### Looking through crystals that contain cobalt for a crystal with a given volume per atom

Using GPAW 26.7.0 with PBE, we go through 13 crystals that contain cobalt, one at a time, to find a volume per atom of 14.8 Å³ within 0.2 Å³. Below, each candidate is listed with its mean atomic mass, which we already know.

| candidate | structure | mean atomic mass (u) |
|---|---|---|
| FeCoCuPb | F-43m | 96.38 |
| CoIr2RuSi8 | P2/m | 64.09 |
| TaInCoRu | P4mm | 113.94 |
| CoIrSi2 | P2_1 | 76.83 |
| ZnCo3N | Pm-3m | 51.24 |
| MnFe3Co2 | P4/mmm | 56.72 |
| CoPtF4 | Cmmm | 55.00 |
| CoCu | I4_1/amd | 61.24 |
| Mn2CoAuSb2 | R3m | 101.55 |
| CoAuAs2S2 | P2_1 | 78.31 |
| AlCoPt | P3m1 | 93.67 |
| NbCo3 | Cu3Au type | 67.43 |
| Co3S4 | Fd-3m | 43.58 |

Among crystals that contain cobalt, a higher mean atomic mass has mostly gone with a larger volume per atom in earlier results, which helps us decide what to try.

We start with AlCoPt, whose volume per atom comes out as 13.6 Å³. That is too low, so the next candidate should have a higher mean atomic mass: Mn2CoAuSb2, with 101.55 u. It gives 19.1 Å³. The last two results, joined by a straight line, call for a mean atomic mass of about 95.39 u. We take FeCoCuPb, the nearest remaining match at 96.38 u, and get 14.8 Å³. With this result within the tolerance, we have found our crystal after three runs in total.